We want the band gap of ScInN2 (Cm) to equal 1.42 eV, within 0.01 eV. The setting we vary is the share of In replaced by Al. Each run is a vdW-DF-cx calculation in SIESTA. Before these calculations, the structures were relaxed. The method used for that step was r2SCAN. Only the following settings can be chosen for a run: 0, 33.3, 66.7 and 100 %.

At 33.3 %, the first calculation yields 1.39 eV. The target is higher than this. With only one run, the direction is unknown. So we also calculate at 100 %, which yields 0.73 eV. The result moved in the wrong direction. The next run is on the other side, at 0 %. It gives 1.42 eV. The result is close enough to the target of 1.42 eV. We can stop the search now.